One of 15 crystals of space group Cm is wanted with a band gap of 0.586 eV, within 0.060 eV. Candidates are calculated one at a time with LDA, using VASP 6.6.1. These calculations started from structures already relaxed with PBE. The mean atomic mass of all candidates is already available and is shown below.

| candidate | mean atomic mass (u) |
|---|---|
| Ga2Pt3Sn2 | 137.44 |
| Al2AsP | 39.96 |
| Ga6AsP5 | 54.01 |
| Si4Ge | 36.99 |
| YScAlInN4 | 41.46 |
| Zn6Al3GaO12 | 33.41 |
| Ga2Pd3Sn2 | 99.45 |
| Al2Ga2InAs5 | 68.28 |
| SiGePb | 102.64 |
| MgZn5O6 | 37.27 |
| Ga2Ni3Sn2 | 78.99 |
| NbVW2 | 127.88 |
| Al3Ga2BN6 | 26.27 |
| Ti3TaSi8 | 45.77 |
| Pd5Pt3Si8 | 83.88 |

The choice is guided by a trend seen in earlier results for crystals of space group Cm: those with a higher mean atomic mass mostly have a smaller band gap.

The first candidate is MgZn5O6, and its band gap comes out at 1.005 eV.

The value lies above the target. A higher mean atomic mass is needed, and Ga6AsP5, with 54.01 u, gives 0.567 eV.

This is within the tolerance of the target value, so this crystal is the answer.